Selection by Fermi velocity among crystals of space group P-6m2

This section searches 11 crystals of space group P-6m2 for one whose Fermi velocity is 4.93 ×10⁵ m/s, within 0.30 ×10⁵ m/s. Each candidate is calculated separately with WC in GPAW. Structural relaxation preceded these calculations and was performed with PBE. The mean atomic mass of each candidate is already known and is listed below.

| candidate | mean atomic mass (u) |
|---|---|
| VMoN2 | 44 |
| MnMoN2 | 45 |
| WMoN2 | 77 |
| InAgAu2 | 154 |
| MgCuO2 | 30 |
| TaNbC2 | 74 |
| AgAu2Sb | 156 |
| Fe2TeSe | 80 |
| TaMoN2 | 76 |
| Pd2BiSb | 136 |
| NbMoN2 | 54 |

For crystals of space group P-6m2, a higher mean atomic mass has in earlier results usually been accompanied by a higher Fermi velocity. The next candidate was selected accordingly.

1. For the first candidate, WMoN2, the Fermi velocity comes out as 6.13 ×10⁵ m/s.
2. To lower the result, a candidate with a lower mean atomic mass is selected: NbMoN2 (54 u), giving 4.80 ×10⁵ m/s.

This crystal is therefore the one sought.